Mean nearest-neighbour distance of Si (diamond) as a function of strain along [110] under uniaxial stress

Which strain along [110] under uniaxial stress brings the mean nearest-neighbour distance of Si (diamond) to 2.3469 Å? We accept results within 0.0006 Å. Each run is done with LAMMPS at the modified Tersoff level. Runs are only possible at -1.5, -0.75, 0, +0.75 and +1.5 %.

Starting point: 0 %. This gives 2.3528 Å. The search stands at a value that is too high. It is known that stretching a crystal usually moves its atoms apart. Following that, the next setting is -0.75 %. It gives 2.3466 Å. That is within the tolerance of the target. The search ends here. For exactly 2.3469 Å, interpolation gives a setting of about -0.714 %.